Let us find the volume per atom at which SnSe (rock salt) reaches a band gap of 0.31 eV, to within 0.02 eV. We try settings one at a time, calculating each with the unnamed plane-wave code at the r2SCAN+D4 level. Only the settings 25.759, 27.816, 28.362 and 28.907 Å³ are open to us, so we work with these.

The first run, at 27.816 Å³, gives 0.37 eV.

Since the result is too high and one point says nothing about the trend, we also try 28.362 Å³. This gives 0.28 eV.

Neither 27.816 Å³ nor 28.362 Å³ gives a result within the tolerance, although the target of 0.31 eV lies between them and they are neighbouring settings. The nearer one is 28.362 Å³, at 0.28 eV. If we join the two results with a straight line, the target is reached at about 28.18 Å³.